The question was which of 11 crystals of space group C2/m has a density of states near the Fermi level of 0.16 states/eV per atom, to within 0.03 states/eV per atom. I calculated the density of states near the Fermi level for one candidate at a time with PW91 in VASP. These calculations start from structures relaxed earlier with PBE. Here are the candidates with their mean atomic mass, which we already know:

| candidate | mean atomic mass (u) |
|---|---|
| In4Sn | 115.6 |
| Sr2HfRuO6 | 55.1 |
| FeCo | 57.4 |
| Hf3TiN4 | 79.9 |
| CrCoB8 | 19.7 |
| MnCo | 56.9 |
| ZrHfN2 | 74.4 |
| Si4Ge3 | 47.2 |
| MnCrB8 | 19.3 |
| CrFeB8 | 19.4 |
| HfRuPb2O6 | 79.0 |

Earlier results for crystals of space group C2/m show that those with a higher mean atomic mass mostly have a higher density of states near the Fermi level, and I used that to guide the choice.

The search began with In4Sn, giving 0.45 states/eV per atom. Since the result is above the target, I picked Hf3TiN4, whose mean atomic mass is lower, at 79.9 u. It came out at 0.38 states/eV per atom. That is too high, so the next candidate had a lower mean atomic mass: MnCo, at 56.9 u. It gave 1.65 states/eV per atom. The value for MnCo moved away from the target rather than towards it, a sign that the mean atomic mass alone doesn't decide things. Being above the target, this pointed towards a lower mean atomic mass, so I took MnCrB8 next, with a mean atomic mass of 19.3 u, and got 0.18 states/eV per atom. So this is the crystal in question, and the search ended after four runs.